Which of these 12 crystals that contain lutetium has a maximum zone-centre phonon frequency without LO shift of 830.6 cm⁻¹, within 20.0 cm⁻¹? We calculate the maximum zone-centre phonon frequency without LO shift with SevenNet-0 in SevenNet, one candidate at a time. From earlier calculations we already know the volume per atom of every candidate. These values are collected in the following table.

\begin{tabular}{lrr}
\hline
candidate & structure & volume per atom (Å³) \\
\hline
LuMn2AlAs & I4mm & 16.25 \\
LuGa2Ni2C & I4/mmm & 14.56 \\
Lu2YAlO6 & I4/m & 12.13 \\
LuTaO4 & Pc & 12.33 \\
Lu2GaPt8Sb & R3m & 18.40 \\
LaLuSc2O6 & I-42m & 12.81 \\
LuGaO3 & C2/m & 13.17 \\
LuMnAg2O4 & C2/m & 14.43 \\
CsLuC2O6 & C2/c & 16.04 \\
La2LuY3O9 & Cm & 14.84 \\
LuAlIn2O6 & P4/mmm & 12.98 \\
Lu2VCrO6 & P4/mmm & 11.40 \\
\hline
\end{tabular}

For crystals that contain lutetium, earlier results give a useful rule: the volume per atom and the maximum zone-centre phonon frequency without LO shift mostly move in opposite directions, so a larger volume per atom points to a lower maximum zone-centre phonon frequency without LO shift. We let this guide the search.

We begin with Lu2VCrO6, which gives 866.2 cm⁻¹. The result is above the target, so the next candidate should have a larger volume per atom. We take Lu2YAlO6, whose volume per atom is 12.13 Å³, and get 826.3 cm⁻¹. This crystal meets the target of 830.6 cm⁻¹ within the tolerance, so it is the one we were looking for. The search took two runs.